## Refractive index of BeTe (zinc blende) as a function of share of Te replaced by Se

Using Quantum ESPRESSO 7.5 with PBEsol, we search for the share of Te replaced by Se that brings the refractive index of BeTe (zinc blende) to 2.70 within 0.01. Calculations are available only at 0, 25, 50, 75 and 100 %.

Starting at 50 % gives 2.64. Too low, but the trend is not yet known. A second run at 75 % yields 2.56. A straight line through the last two runs reaches the target at about 31 %. The nearest available setting, 25 %, gives 2.70. This satisfies the tolerance, and the search is complete after three runs.